**Selecting from crystals of three elements by minimum direct gap**

Which of the 10 crystals of three elements reaches a minimum direct gap of 4.554 eV, within 0.100 eV, follows from calculations with PBEsol0 in VASP 6.6.1, run for one candidate at a time. The crystal structures come from an earlier relaxation with a different method, PBE+D3(BJ).

The table below gives the known mean atomic mass for all candidates.

| candidate | structure | mean atomic mass (u) |
|---|---|---|
| Sb4Te3Se3 | Pm | 111 |
| TaInCl8 | P2 | 58 |
| Mo2TeSe3 | P3m1 | 93 |
| HfSeS | P-3m1 | 97 |
| TaGaCl8 | P2 | 53 |
| TiSnS4 | P-3m1 | 49 |
| TaAlCl8 | P2 | 49 |
| ZnSnO2 | P4mm | 54 |
| WMo3Se8 | Pmm2 | 92 |
| BiSb3Te6 | Pm | 134 |

Earlier results for crystals of three elements show that those with a higher mean atomic mass mostly have a smaller minimum direct gap. This guides the choice of candidates.

1. The first candidate is Mo2TeSe3. Its minimum direct gap is 2.288 eV.
2. That is too low, so the next candidate has a lower mean atomic mass: TaAlCl8, with a mean atomic mass of 49 u. It gives 4.648 eV.

This crystal is the one the search looks for, so the search stops here.